**Tuning the minimum direct gap of Ga2InN3 (P3m1) by biaxial strain in the (0001) plane**

Target: minimum direct gap of Ga2InN3 (P3m1) equal to 0.468 eV, within 0.005 eV. The biaxial strain in the (0001) plane needed is found from PBE+D3(BJ) calculations in CP2K. The crystal structures had been relaxed beforehand with PBEsol. Calculations can be carried out at -2, -1, 0, +1 and +2 % and at no other settings.

At 0 %, 0.540 eV is obtained. This is too high. The direction is not known from one run, so a second run is made at -1 %. It gives 0.514 eV. A straight line through the last two runs reaches the target at about -2.8 %. The nearest available setting, -2 %, gives 0.466 eV. This meets the target of 0.468 eV within the tolerance. No further runs were made.